## Pressure required for a target volume per atom in MgZnCd2Te4 (Pm)

For MgZnCd2Te4 (Pm), the pressure is varied until the volume per atom is within 0.20 Å³ of 29.76 Å³. The runs use PBEsol in VASP 6.6.1. Only the following settings can be computed: 0, 1.5, 3, 4.5 and 6 GPa.

The first run, at 1.5 GPa, gives 31.33 Å³.

The next run uses 4.5 GPa and gives 29.63 Å³. It was chosen because the value so far is too high and pressure lowers the volume per atom.

The value falls inside the tolerance, which ends the search.